The aim is to find, among 9 crystals of space group Amm2, one with a band gap of 0.4 eV, within a tolerance of 0.1 eV. The calculations use mBJ in VASP 6.6.1 and are done one candidate at a time. All crystal structures were first relaxed with PBE, and the calculations were then done on those structures.

The following table lists the known mean atomic mass of each candidate.

| candidate | mean atomic mass (u) |
|---|---|
| Sr2ZrPbO6 | 57.0 |
| KLaTi2O6 | 37.0 |
| Mg2Zn2SeS3 | 44.3 |
| Ga4SbAs3 | 78.2 |
| KLaHf2O6 | 63.1 |
| SrSn2PbO6 | 62.8 |
| Zn4SeS3 | 54.6 |
| In4SbAs3 | 100.7 |
| CaTi2PbO6 | 43.9 |

We rely on a trend seen in earlier results for crystals of space group Amm2. Those with a higher mean atomic mass mostly have a smaller band gap.

The first candidate is Sr2ZrPbO6, whose band gap comes out at 1.4 eV. The value is too high, which points to a higher mean atomic mass. The next choice, Ga4SbAs3 at 78.2 u, yields 0.4 eV. This crystal is the one the search was for. It took two runs to find it.